Finding a target mean nearest-neighbour distance among crystals of space group P2_1/m

This section describes a search among 11 crystals of space group P2_1/m for a mean nearest-neighbour distance of 1.70 Å, allowing 0.04 Å. Candidates are calculated one at a time with r2SCAN+D3(BJ) in VASP. The table below gives the mean atomic mass of each candidate, which is known beforehand.

| candidate | mean atomic mass (u) |
|---|---|
| TiTeSe | 84.81 |
| V2O5 | 25.98 |
| H6C6Br3N | 20.74 |
| Pt2Se3S | 109.86 |
| SnSeS | 76.58 |
| ZrSe3 | 82.03 |
| ZrS3 | 46.85 |
| ZrTe3 | 118.51 |
| HfSeS | 96.51 |
| HfS2 | 80.87 |
| Mo2SeS3 | 61.18 |

We know from earlier results that, within crystals of space group P2_1/m, a higher mean atomic mass usually comes with a larger mean nearest-neighbour distance, and we let this guide the choice.

Our first calculation is for ZrTe3, and the result is 2.90 Å.

Too high. Following the rule of thumb, we move to a lower mean atomic mass and calculate V2O5 (25.98 u), which gives 1.70 Å.

This is close enough to the target of 1.70 Å, so this is the crystal we set out to find.